# Locating a crystal with a given band gap among crystals that contain sodium

Using FLEUR MaX-R8.1 with LDA, we calculate the band gap of 9 crystals that contain sodium, one at a time, looking for a value of 0.995 eV within 0.100 eV. The mean atomic mass needs no calculation, as it is known for all candidates. It is shown in the table below.

```
candidate,structure,mean atomic mass (u)
NaAu3S2,Fd-3m,113
Na2ICl,R-3m,52
NaAgSe,P4/nmm,70
NaAg3S2,Fd-3m,68
NaZn2Al2,I4/mmm,42
Na2Te,antifluorite,58
Na2Au,I4/mcm,81
NaYF4,R-3m,31
Na3Pb2,Cmmm,97
```

To guide the choice, we rely on earlier results for crystals that contain sodium: where the mean atomic mass is higher, the band gap is mostly smaller.

The first candidate is NaAgSe, whose band gap comes out at 0.000 eV. To bring the value up, we pick a crystal with a lower mean atomic mass: Na2ICl, at 52 u. This gives 2.968 eV. A straight line through the last two results puts the target at a mean atomic mass of about 64 u. Of the remaining candidates, NaAg3S2 comes nearest (68 u), and it gives 0.993 eV. As this falls within the tolerance, the search ends with this crystal, after three runs in total.